Among 13 crystals of space group R3m, a crystal with a Debye temperature of 434 K ± 10 K is sought. Candidates are calculated one after another using tblite 0.8.0 at the GFN1-xTB level.

The mean atomic mass is known for all candidates, as shown in the table.

```
candidate,mean atomic mass (u)
Ga2In3As4P,81.5
Al2Ga5SbAs6,69.6
Si8GeSn,41.6
Si6SnC,37.4
Si9GeSn6,64.9
Al5As4P,46.6
AlGa3InP5,50.6
B4AsP3,26.4
Si6GeSn,45.0
Al4GaP5,33.3
Al3GaInP5,42.0
AlGa3SbP3,56.4
Al4AsP3,34.5
```

Earlier results for crystals of space group R3m show that those with a higher mean atomic mass mostly have a lower Debye temperature. This is used to guide the choice of candidates.

The search begins with AlGa3InP5, giving 365 K.

Being below the target, the result points to a lower mean atomic mass. For Si6GeSn (mean atomic mass 45.0 u), the calculation gave 395 K.

A straight line through the last two results put the target at a mean atomic mass of about 37.7 u. Of the remaining candidates, Si6SnC came nearest (37.4 u) and gave 391 K.

Against the expected trend, Si6SnC moved the value further from the target. Factors other than the mean atomic mass therefore play a part, and the search goes on. To bring the value up, the next pick had a lower mean atomic mass. It was Al4AsP3, whose mean atomic mass was 34.5 u, and the result was 435 K.

The target of 434 K is thereby met within the tolerance, and this crystal is identified as the one sought.